The task: find the share of Si replaced by Sn that gives Si (diamond) a maximum zone-centre vibration frequency of 297.00 cm⁻¹, within 10.00 cm⁻¹. We use SevenNet-0 in SevenNet. The available runs use 0, 25, 50, 75 and 100 %, and nothing lies in between.

The search begins at 25 %, which gives 412.83 cm⁻¹. We need a second point, because the value is too high and one run does not show the way. At 0 % we get 416.82 cm⁻¹. We reverse direction, because the last step increased the distance to the target. At 50 % we get 348.15 cm⁻¹.

The direction is right, the step too small. At 100 %, further along, we obtain 154.78 cm⁻¹. Between 50 % and 100 % the value crosses the target, so we calculate at 75 % next and find 301.40 cm⁻¹. With this value inside the tolerance, no further run is needed.

The next table sums up the runs in the order in which the text describes them.

```
share replaced (%)  max. vibration at Γ (cm⁻¹)
25                                      412.83
0                                       416.82
50                                      348.15
100                                     154.78
75                                      301.40
```